At which thickness of a film with (010) faces does ZrNi (Cmcm) reach a density of states near the Fermi level of 0.864 states/eV per atom, within 0.005 states/eV per atom? We settle this with PBEsol calculations done in SIESTA. The calculations can be done at 4.9, 9.9, 14.8 and 19.7 Å and at no other settings.

The first run, at 19.7 Å, gives 0.825 states/eV per atom.

The first run already used the setting at the end of the range, and its value came out too low. Only settings on one side remain, so the next run used 14.8 Å, which gave 0.861 states/eV per atom.

That meets the target of 0.864 states/eV per atom within the tolerance, which ends the search after two runs.